## A target minimum direct gap among crystals that contain lutetium

The aim is to find, among 9 crystals that contain lutetium, one with a minimum direct gap of 2.9 eV to within 0.2 eV. Each candidate was calculated in turn with HSEsol in the unnamed plane-wave code. The crystal structures had been relaxed beforehand with PBEsol.

The table lists the known mean atomic mass of every candidate.

| candidate | mean atomic mass (u) |
|---|---|
| LaLu2YO6 (P4/mmm) | 67.4 |
| LuAlO3 (R-3c) | 50.0 |
| LaLuY2O6 (P3m1) | 58.8 |
| La2LuAlO6 (P4/mmm) | 57.6 |
| LuAlBi2O6 (P4/mmm) | 71.6 |
| Li2LuInO4 (I-4m2) | 46.0 |
| Lu4AlGaIn4N10 (Pm) | 69.8 |
| LuYSi2O7 (C2) | 39.3 |
| LuScSi2O7 (C2) | 35.3 |

Going by earlier results for crystals that contain lutetium, candidates with a higher mean atomic mass should mostly have a smaller minimum direct gap, so the choice is made on that basis. The search starts with LuAlO3, giving 6.8 eV. That is too high, so next is a crystal with a higher mean atomic mass: LuAlBi2O6, at 71.6 u. It gives 0.5 eV. A linear estimate from the last two points suggests a mean atomic mass near 63.4 u. The closest remaining candidate is LaLu2YO6, at 67.4 u, giving 2.9 eV. So this is the one, and the search is complete after three runs.